Tuning the electronic permittivity of MgZn2O3 (P-3m1) by pressure

MgZn2O3 (P-3m1), electronic permittivity. Want 4.067, within 0.007. Will scan pressure. r2SCAN calculations in the unnamed code. Relaxation was done separately, with PBE. Settings are limited to 0, 3, 6, 9 and 12 GPa. Other values cannot be run.

Started at 0 GPa. Result: 4.141.

The first run used the setting at one end of the range. Its value was too high. Only settings on one side are left, so 3 GPa is next. It gives 4.102.

By a straight line through the last two points, the target lies at about 5.7 GPa. The run at 6 GPa, the closest setting available, gives 4.068.

This is within the tolerance of the target. The search ends.